**Selecting from crystals of space group R-3 by band gap**

The task: find one of 11 crystals of space group R-3 whose band gap is 2.8 eV, within 0.1 eV. We calculate candidates one by one with PBE in GPAW 26.7.0. The table below shows the formation energy for each candidate, taken from earlier calculations.

| candidate | formation energy (eV/atom) |
|---|---|
| Sc2AlBiO6 | −2.646 |
| La2ScTiO6 | −3.318 |
| Fe5CuSe6 | −0.087 |
| Ba2TaSbS6 | −1.230 |
| BaPtF6 | −2.380 |
| Na2SnTeO6 | −1.445 |
| TaCd2BiO6 | −1.685 |
| PdPt3Bi8 | −0.231 |
| MgHfO3 | −3.115 |
| KV2SbO8 | −2.020 |
| Ni5CuSe6 | −0.207 |

Among crystals of space group R-3, a higher formation energy mostly goes with a smaller band gap, as earlier results show. This guides our next pick.

First we calculate Ni5CuSe6. We get 0.0 eV.

We need a higher value, so we move to a lower formation energy. KV2SbO8 has −2.020 eV/atom and gives 2.7 eV.

This is within the tolerance of the target, and the search stops after two runs.